Selection among crystals of space group Fd-3m that contain indium of a crystal with a prescribed mean nearest-neighbour distance

The following question is considered: which of 9 crystals of space group Fd-3m that contain indium has a mean nearest-neighbour distance of 3.0682 Å, within 0.0400 Å? The mean nearest-neighbour distance is obtained with r2SCAN in the unnamed plane-wave code, one candidate after another.

The candidates are listed below together with their mean atomic mass, which is already known.

```
candidate	mean atomic mass (u)
InCd	114
NaIn	69
In3O4	58
RbIn	100
ScInN2	47
AlIn	71
In3Te4	122
In2Si2O7	36
In2Sn2O7	53
```

Among crystals of space group Fd-3m that contain indium, earlier results indicate that the mean nearest-neighbour distance is mostly larger where the mean atomic mass is higher. The candidates are selected with this in mind.

The search begins with In3O4, and its mean nearest-neighbour distance is found to be 2.1988 Å.

To raise the result, a crystal with a higher mean atomic mass is required, and RbIn, with 100 u, is selected. It gives 3.5790 Å.

To lower the result, a crystal with a lower mean atomic mass is required, and AlIn, with 71 u, is selected. It gives 3.0446 Å.

This crystal meets the target of 3.0682 Å within the tolerance and is thus the one that was sought. The search required three runs.